### Tuning the mean nearest-neighbour distance of Cr3Si (Pm-3n) by pressure

At which pressure does the mean nearest-neighbour distance of Cr3Si (Pm-3n) come to 2.274 Å, within 0.002 Å? I used optB88-vdW calculations in VASP to find out. I can only run the calculation at the following settings: 0, 4, 8 and 16 GPa.

A first calculation at 0 GPa gives 2.318 Å. The current value is too high. From physics, pressure usually brings the atoms closer together. The next setting is therefore 8 GPa, and there the value is 2.295 Å. Drawing a straight line through the last two points puts the target at about 15.3 GPa. At 16 GPa, the closest available setting, the result is 2.274 Å. The result meets the target of 2.274 Å within the tolerance, so the search ends after three runs.

The runs described above are listed below in chronological order.

| pressure (GPa) | mean nearest-neighbour distance (Å) |
|---|---|
| 0 | 2.318 |
| 8 | 2.295 |
| 16 | 2.274 |